The task: find the biaxial strain in the (010) plane at which the in-plane stress of Zr3TiN4 (Pmmm) comes to -4.354 GPa, within 0.900 GPa. The runs use PET-OMAD-S in UPET. We may pick from -1.6, -0.8, +0.8 and +1.6 %. No other setting can be run.

We start at +1.6 %. The result is 8.569 GPa.

Here the result is too high. It is known that more stretching needs more tensile stress. Following this, we try -0.8 %. It yields -4.941 GPa.

This is within the tolerance. The search ends.

For exactly -4.354 GPa, interpolation between runs gives about -0.696 %.